The task: find the thickness of a film with (11-20) faces at which ScCu2N2Cl (P-6m2) has a mean nearest-neighbour distance of 2.030 Å, give or take 0.002 Å. Each trial is a PET-MAD-S 1.6 calculation run in UPET. Keep in mind that results can be obtained for 4.8, 6.3, 7.9 and 9.5 Å only, so those are the settings we can check.

Run one is at 6.3 Å and yields 2.008 Å. That is too low. From one run we cannot tell which way to go, so we try 9.5 Å next. It gives 2.030 Å. This meets the target of 2.030 Å within the tolerance, which took two runs in all.